## Matching a target volume per atom within crystals that contain cadmium

Which of these 13 crystals that contain cadmium reaches a volume per atom of 13.019 Å³ (within 0.700 Å³)? We check one candidate after another with MACE-MPA-0 calculations in MACE. Known mean atomic mass of the candidates:

| candidate | mean atomic mass (u) |
|---|---|
| MgCd2Se2S (P2_1) | 73 |
| Cd5TeSeS3 (Imm2) | 86 |
| MgZn2Cd2S5 (C2/m) | 54 |
| Cd7Se2S5 (R3m) | 79 |
| VInCd2O6 (C2/m) | 49 |
| Mg4ZnCdO6 (Pm) | 31 |
| Mg2Zn3CdO6 (Pmmm) | 38 |
| Cd2TeSe (P-6m2) | 108 |
| HfCd2SiO6 (Cm) | 53 |
| ZnCdSe2 (P-4m2) | 84 |
| CdSnO3 (Pca2_1) | 56 |
| ScCdSbS (R3m) | 78 |
| Zn2CdHgSe4 (P3m1) | 95 |

To choose among the candidates, we lean on earlier results for crystals that contain cadmium. In those, a higher mean atomic mass mostly came with a larger volume per atom.

1. Starting with ScCdSbS, we get 30.949 Å³.
2. That is too high, so we pick a crystal with a lower mean atomic mass next: Mg4ZnCdO6, whose mean atomic mass is 31 u. It gives 10.412 Å³.
3. A straight line through the last two results puts the target at a mean atomic mass of about 37 u. Of the candidates left, Mg2Zn3CdO6 comes nearest (38 u), and it gives 10.669 Å³.
4. The result is below the target, so we move to a higher mean atomic mass and try VInCd2O6, at 49 u. It gives 12.160 Å³.
5. Since that falls short, we go for a higher mean atomic mass. HfCd2SiO6, with a mean atomic mass of 53 u, gives 11.478 Å³.
6. The result for HfCd2SiO6 went the wrong way, so the mean atomic mass alone does not decide it. We continue with the search. To bring the value up, we choose a crystal with a higher mean atomic mass, namely CdSnO3 (56 u). The result is 12.875 Å³.

This crystal meets the target of 13.019 Å³ within the tolerance, and the search ends.